Which of the crystals of space group P3m1 reaches a target density

The target is a density of 7.114 g/cm³, with a tolerance of 0.200 g/cm³. We compute candidates from 10 crystals of space group P3m1 one after the other, using PBEsol in VASP.

The following table gives the known mean atomic mass of each candidate:

| candidate | mean atomic mass (u) |
|---|---|
| TiGe3O8 | 33 |
| CdZnS2 | 60 |
| Mg4HfGeO8 | 34 |
| Co2Ni3Pd | 67 |
| In5AgAu6 | 155 |
| YGaIn2N4 | 56 |
| ZrHfTiS6 | 57 |
| Ni7Pd2Sn3 | 82 |
| YAlIn2N4 | 50 |
| GaBiN2 | 77 |

Earlier results for crystals of space group P3m1 show that those with a higher mean atomic mass mostly have a higher density. This guides the choice of the next candidate.

We start with CdZnS2. The calculation gives 4.581 g/cm³. The result lies below the target. We move to a higher mean atomic mass and choose Ni7Pd2Sn3 (82 u), which yields 10.187 g/cm³. A linear estimate from the last two results places the target near a mean atomic mass of 70 u. We take Co2Ni3Pd, the closest remaining candidate at 67 u, and obtain 9.868 g/cm³. We end the search after three runs with no crystal found. Applied to the values obtained, the rule that guides the search requires a mean atomic mass between 60 u and 67 u. All untried candidates lie outside this window. The closest value is CdZnS2's, 4.581 g/cm³.